The task is to find, among 11 crystals that contain tantalum, one with a density of states near the Fermi level of 0.25 states/eV per atom (within 0.03 states/eV per atom). Candidates are calculated one by one using MS2 in GPAW. Before the calculations, each structure was relaxed with PBE.

The mean atomic mass of every candidate is already known and listed below.

| candidate | structure | mean atomic mass (u) |
|---|---|---|
| TaNbSiC | P4/mmm | 78.5 |
| TaNbC2 | R-3m | 74.5 |
| TaBrN | Cmmm | 91.6 |
| TaVS8 | P422 | 48.8 |
| TaAlCoRu | P4mm | 92.0 |
| TaNbN2 | P4/mmm | 75.5 |
| TaNbS8 | P422 | 53.0 |
| Ta2Co3Mo3 | Amm2 | 103.3 |
| ZrTaCN | R3m | 74.5 |
| ScTaB4 | Pmmm | 44.9 |
| TaCoPtRu | P4mm | 134.0 |

Among crystals that contain tantalum, a higher mean atomic mass has mostly gone with a higher density of states near the Fermi level in earlier results. That guides the choice here. Candidate one is TaNbC2, which gives 0.34 states/eV per atom. The last result sits above the target. Next comes TaNbS8, with its lower mean atomic mass of 53.0 u, and it gives 0.23 states/eV per atom. That fits the target of 0.25 states/eV per atom. The crystal is found after two runs.